To find a crystal with a Fermi velocity of 6.4 ×10⁵ m/s, within 0.1 ×10⁵ m/s, among 8 crystals of three elements, the candidates are calculated successively with rev-vdW-DF2 in VASP 6.6.1. The crystal structures had been relaxed beforehand with LDA. The table below gives the mean atomic mass of every candidate, which is known in advance.

```
candidate         mean atomic mass (u)
SiPbAs2 (P3m1)                    96.3
LiFeS2 (P-3m1)                    31.7
LiVS2 (P-3m1)                     30.5
SiSnAs2 (P3m1)                    74.2
MnAl2Ni (P4/mmm)                  41.9
ZnSiAs2 (P3m1)                    60.8
CdSiAs2 (P3m1)                    72.6
LiTiS2 (P-3m1)                    29.7
```

The choice is guided by a trend in earlier results for crystals of three elements: those with a higher mean atomic mass mostly show a higher Fermi velocity.

The first candidate is CdSiAs2, for which the Fermi velocity comes out as 4.1 ×10⁵ m/s.

The result lies below the target. A candidate with a higher mean atomic mass is therefore selected, namely SiPbAs2, at 96.3 u, and its calculation yields 6.4 ×10⁵ m/s.

With this value, the crystal meets the target of 6.4 ×10⁵ m/s and the search is complete after two runs.